Here's a search for the biaxial strain in the (0001) plane at which WGe3Pb3O12 (R3) has an in-plane stress of 0.88 GPa (tolerance 0.09 GPa). All runs are PET-OMat-S, done in UPET 0.3.1. For reference, the setup only allows runs at -2, -1, +1 and +2 %.

The first run, at -1 %, gives -0.48 GPa. The value so far is too low. Since more stretching needs more tensile stress, the next setting to try is +1 %, which gave 0.43 GPa. Drawing a straight line through the last two results puts the target at roughly +2.0 %. The closest available setting, +2 %, gives 0.84 GPa. This one is inside the tolerance, which ends the search.

Here are all the runs described above, in the order I ran them:

```
strain (%)  in-plane stress (GPa)
-1                          -0.48
1                            0.43
2                            0.84
```